## A wanted effective hole mass sought among crystals that contain tellurium

Which of 11 crystals that contain tellurium has an effective hole mass of 0.30 mₑ, within 0.03 mₑ, is determined with PBE in Quantum ESPRESSO, the effective hole mass being calculated for one candidate at a time.

For each candidate, the minimum direct gap from earlier calculations is shown in the table.

| candidate | minimum direct gap (eV) |
|---|---|
| K3SbTe4 (R3c) | 0.374 |
| Mg5Te3Se2 (R3m) | 1.757 |
| Zn2Cd2Te3Se (R3m) | 0.441 |
| Ba2TeO (R-3m) | 1.558 |
| Al2HgTe4 (I-4) | 1.081 |
| CsKTeCl6 (F-43m) | 2.847 |
| ZnCd3Te3Se (R3m) | 0.349 |
| Mg3Cd2TeS4 (R3m) | 0.368 |
| Mg2Cd2Te3Se (R3m) | 0.694 |
| Zn4HgTeSe4 (Imm2) | 0.352 |
| Zn5TeS4 (I-4m2) | 1.071 |

Earlier results for crystals that contain tellurium indicate that a larger minimum direct gap mostly comes with a larger effective hole mass, and the candidates are chosen with this in mind.

The search starts with Zn5TeS4, giving 0.47 mₑ. As the value is too high, Mg2Cd2Te3Se is calculated next, its minimum direct gap being smaller at 0.694 eV. The result is 0.29 mₑ. The target is met by this crystal, so no further candidates are examined.